Let me now determine at which share of Te replaced by Se the band gap of LiZnPTe4 (I-4) equals 0.468 eV to within 0.090 eV. I calculate it with rev-vdW-DF2, running CP2K. I can only run the calculation at 0, 50, 75 and 100 %, so I will restrict the search to these settings.

The first run, at 0 %, gives 0.207 eV.

My first run used a setting at one end of the range, and the value came out too low. That leaves settings on one side only, so I try 50 % next, which gives 0.632 eV.

The search stops here without success. The results for 0 % and 50 % enclose 0.468 eV, but both fall outside the tolerance. Of the two, 50 % comes closest with 0.632 eV. A linear estimate between them gives about 31 %.